### Search for the share of As replaced by P at which AlInBiAs (Pmm2) reaches a target mean nearest-neighbour distance

For AlInBiAs (Pmm2), the share of As replaced by P is varied until the mean nearest-neighbour distance comes within 0.005 Å of 2.602 Å, with each setting calculated in UPET 0.3.1 at the PET-OMat-S level. Runs are restricted to the settings 0, 25, 50, 75 and 100 %.

Starting at 75 %, the first result is 2.581 Å. As the value falls short of the target and the direction of change is not yet known, a further run at 100 % is carried out. It yields 2.574 Å. A straight line through the last two runs reaches the target at about 0 %. The nearest available setting, 0 %, is used next and gives 2.648 Å.

The runs at 0 % and 75 % lie on either side of the target, so an intermediate setting of 50 % is used. This gives 2.592 Å. The target lies between the results at 0 % and 50 %, so the next run is made at 25 %, between these two settings. It gives 2.617 Å. The search ends without a match. Between 25 % and 50 %, which are neighbours among the available settings, the target of 2.602 Å is crossed, yet both results fall outside the tolerance. 50 % comes closest, giving 2.592 Å. Linear interpolation places the target at about 40 %.